In this example we search for a value of the biaxial strain in the (0001) plane. At that value, the Fermi velocity of NiAs (NiAs type) should be 5.423 ×10⁵ m/s, give or take 0.030 ×10⁵ m/s. We use r2SCAN+SOC in VASP for every run. Before these calculations, the structures were relaxed. The method used for that step was r2SCAN. Keep in mind that only a few settings are available. They are 0, +0.75, +1.5 and +2.25 %.

At +0.75 %, the first calculation yields 5.817 ×10⁵ m/s.
The target is lower than this. With only one run, the direction is unknown. So we also calculate at 0 %, which yields 6.003 ×10⁵ m/s.
A linear estimate from the last two runs points to about +2.34 %. We cannot use that exact value. The closest setting is +2.25 %, and it gives 5.432 ×10⁵ m/s.
The result is close enough to the target of 5.423 ×10⁵ m/s. We can stop the search now.